# Dependence of the volume per atom of CuAuSn8 (C222) on strain along [100] under uniaxial stress

The question is at which strain along [100] under uniaxial stress the volume per atom of CuAuSn8 (C222) reaches 25.49 Å³, within 0.01 Å³. Calculations with MACE-MPA-0 in MACE answer it. Calculations are available only at -2, -1, 0, +1 and +2 %, so the answer must be chosen from these settings.

In the first run, at 0 %, the value obtained is 25.43 Å³. The value so far is too low. Since stretching a crystal usually gives it more volume, the next run uses +2 %, which gives 25.55 Å³. The last two points, joined by a straight line, meet the target at roughly +1.0 %. The closest available setting is +1 %, with a result of 25.49 Å³. This agrees with the target of 25.49 Å³ within the tolerance, so the search ends after three runs.

For reference, the runs described above are listed below in the order of execution.

<table>
<tr><th>strain (%)</th><th>volume per atom (Å³)</th></tr>
<tr><td>0</td><td>25.43</td></tr>
<tr><td>2</td><td>25.55</td></tr>
<tr><td>1</td><td>25.49</td></tr>
</table>